Exercise: which of 14 crystals that contain zinc has a band gap of 3.33 eV, within 0.07 eV? The band gap is calculated with PBE in the unnamed code, one candidate at a time. Start from formation energy, known for each candidate from earlier calculations.

| candidate | structure | formation energy (eV/atom) |
|---|---|---|
| MgZn2Se3 | P3m1 | -0.880 |
| Zn3Sb2P4 | P-43m | 0.170 |
| Zn3Cd3Se5S | P3m1 | -0.655 |
| ZnCd2Pt | Pmm2 | -0.179 |
| ZnBe3Te2S2 | R3m | -0.581 |
| TiZnCS | R3m | -0.154 |
| MgZnCd2S3O | Pm | -0.970 |
| ZnNi3C | Pm-3m | -0.083 |
| ZnSnO3 | Cm | -1.349 |
| ZnPb2F6 | I4/mmm | -2.299 |
| ZnAgPt2 | P4/mmm | -0.283 |
| Zn4Cd3HgSe8 | R3m | -0.591 |
| ZnGa2Se4 | I-4 | -0.647 |
| Zn4Cd2Se3S3 | Cm | -0.695 |

For crystals that contain zinc, earlier results show that those with a higher formation energy mostly have a smaller band gap, so the choice follows formation energy.

The first candidate is ZnGa2Se4, with a band gap of 1.39 eV.

The result is below the target, so we move to a lower formation energy and take ZnPb2F6, at -2.299 eV/atom. Result: 3.36 eV.

The search ends here: this crystal is the one sought, after two runs.